**Tuning the in-plane stress of SiO2 (Fd-3m) by biaxial strain in the (110) plane**

The aim was to find the biaxial strain in the (110) plane at which SiO2 (Fd-3m) attained an in-plane stress of -5.459 GPa within 0.500 GPa. Calculations were performed with BKS in LAMMPS. Only the settings -2, -1, +1 and +2 % were available for the calculations.

We started at +2 % and obtained 5.475 GPa. The next step followed from the fact that more stretching needs more tensile stress. Given that the value so far was too high, -1 % was evaluated and produced -2.720 GPa.

Drawing a straight line through the last two points gave an estimate of about -2.0 %. The nearest available setting was -2 %, which gave -5.423 GPa. The target of -5.459 GPa was thus met within the tolerance, and no further runs were made.